At which biaxial strain in its plane does the electron affinity of AsI3 (single layer) come to 3.96 eV, within 0.01 eV? This is determined with PBEsol in VASP 6.6.1. No settings other than 0, +0.5, +1 and +2 % were considered in the runs.

The search is started at +0.5 %, which gives 3.93 eV.
With the value too low and only one run available, the direction is unknown. A second run is therefore made at +2 %, giving 4.02 eV.
The target is estimated at about +1.00 % by a straight line through the last two points. A run at +1 %, the nearest available setting, gives 3.96 eV.
With this, the tolerance is satisfied. In total, three runs were made.